Which of 13 films that contain titanium has an electron affinity of 3.91 eV, to within 0.20 eV? To answer this, the electron affinity is calculated candidate by candidate with PBEsol, using CP2K.

Earlier calculations provide the band gap for every candidate, and these values are collected in the table below.

```
candidate,crystal structure,film,band gap (eV)
TiGe2O6(001),C2/c,5.2 Å,2.8
Sr2TiO4(100),I4/mmm,3.9 Å,3.1
TiSnS4(110),Imma,7.5 Å,0.6
ZrTiO4(001),P2_1,5.1 Å,2.8
HfTiO4(100),C2/m,5.0 Å,2.6
KLaTiO4(100),P4/nmm,3.8 Å,3.7
TiO2(110),I4_1/amd,4.0 Å,1.8
BaTiSe3(11-20),P3m1,9.0 Å,0.8
SrCaTi2O6(100),I-42m,5.4 Å,3.3
TiSiO4(110),Imm2,4.9 Å,0.6
Hf3TiO8(001),Immm,10.0 Å,1.6
BaSrHfTiO6(100),I-4,11.4 Å,2.8
TiPdSi2(010),Pmc2_1,4.8 Å,0.2
```

Since earlier results for films that contain titanium show a smaller electron affinity mostly accompanying a larger band gap, this relation serves as a guide in the search.

For KLaTiO4(100), with which the search opens, the result is 1.67 eV. Because the last result is too low, we move to TiO2(110), whose band gap of 1.8 eV is smaller. The calculation yields 4.16 eV. Because the last result is too high, we move to HfTiO4(100), whose band gap of 2.6 eV is larger. The calculation yields 3.34 eV. The search ends here without a match. Judging from the results so far and the rule that guided the selection, the sought crystal should have a band gap between 1.8 eV and 2.6 eV, yet none of the untried candidates falls within that interval. The closest result was that of TiO2(110), with 4.16 eV.